Using SevenNet with SevenNet-l3i5, we calculate the surface energy of 10 films that contain tin one at a time, until one reaches 0.282 J/m² within 0.040 J/m². Before starting, it helps to recall the mean nearest-neighbour distance of the candidates, known from earlier calculations:

```json
[
  {"candidate": "TiCo2Sn(110)", "crystal structure": "Heusler", "film": "6.4 Å", "mean nearest-neighbour distance (Å)": 2.5284},
  {"candidate": "SiSn3(110)", "crystal structure": "I-42d", "film": "5.6 Å", "mean nearest-neighbour distance (Å)": 2.8703},
  {"candidate": "GeSnO4(100)", "crystal structure": "Cmmm", "film": "12.9 Å", "mean nearest-neighbour distance (Å)": 1.9288},
  {"candidate": "SnS2(110)", "crystal structure": "Fd-3m", "film": "10.5 Å", "mean nearest-neighbour distance (Å)": 2.5436},
  {"candidate": "ZnCdNiSn(11-20)", "crystal structure": "P3m1", "film": "8.4 Å", "mean nearest-neighbour distance (Å)": 2.5233},
  {"candidate": "SnTe(001)", "crystal structure": "rock salt", "film": "19.2 Å", "mean nearest-neighbour distance (Å)": 3.0461},
  {"candidate": "GeSn2N4(010)", "crystal structure": "P2_1/m", "film": "5.0 Å", "mean nearest-neighbour distance (Å)": 1.9309},
  {"candidate": "SnSiO4(010)", "crystal structure": "Cmmm", "film": "6.5 Å", "mean nearest-neighbour distance (Å)": 1.8637},
  {"candidate": "SnPbSe2(11-20)", "crystal structure": "R-3m", "film": "17.3 Å", "mean nearest-neighbour distance (Å)": 2.8712},
  {"candidate": "ZnSnO3(001)", "crystal structure": "C2/m", "film": "7.6 Å", "mean nearest-neighbour distance (Å)": 1.9785}
]
```

Earlier results for films that contain tin show that those with a larger mean nearest-neighbour distance mostly have a lower surface energy. We use this to guide the choice of candidates.

1. The first candidate is SnPbSe2(11-20), and its surface energy comes out as 0.237 J/m².
2. Since the value is too low, the next candidate should have a smaller mean nearest-neighbour distance. We take SiSn3(110), with 2.8703 Å, which gives 0.217 J/m².
3. Against our rule of thumb, SiSn3(110) takes us away from the target. Other factors besides the mean nearest-neighbour distance must matter, and we proceed with the search. We are below the target, and a crystal with a smaller mean nearest-neighbour distance comes next: SnS2(110), at 2.5436 Å. Its result is 0.266 J/m².

Since this falls within the tolerance, this crystal is the answer, found after three runs.